Searching crystals of space group Cm for a target formation energy

Among 14 crystals of space group Cm, we looked for a formation energy of -0.2882 eV/atom, within 0.0300 eV/atom. The formation energy was computed with PET-MAD-S 1.6+D3(BJ) in UPET for one candidate at a time.

We list below the mean nearest-neighbour distance of each candidate. The values come from earlier calculations.

```
candidate	mean nearest-neighbour distance (Å)
In3SbSe4S2	2.64
Mg3CdSe2S2	2.48
Ga6TeSe3S2	2.43
InB5PN5	1.54
GeSnSb4Te8	2.97
Al2GaB3P6	2.07
ZnCu2SiSeS3	2.22
Ga3In3Te2Se4	2.55
GaSb3Te2Se4	2.78
Al3As2P	2.40
BiSb3Te3S3	2.66
Li6La2SeC2S	2.35
AsPN2Cl4	1.85
BiSbTe2Se	2.92
```

We guided the choice by a trend seen in earlier results for crystals of space group Cm. Those with a larger mean nearest-neighbour distance mostly show a higher formation energy.

In3SbSe4S2 was calculated first. It gives -0.6211 eV/atom. To raise the result, we chose GeSnSb4Te8, whose mean nearest-neighbour distance is larger (2.97 Å). This gives -0.1514 eV/atom. A linear estimate places the target near a mean nearest-neighbour distance of 2.87 Å. The closest remaining candidate is BiSbTe2Se, with 2.92 Å, which gives -0.2523 eV/atom. The result exceeds the target. GaSb3Te2Se4, with its smaller mean nearest-neighbour distance of 2.78 Å, gives -0.2886 eV/atom. It is therefore the crystal we were looking for. The search took four runs.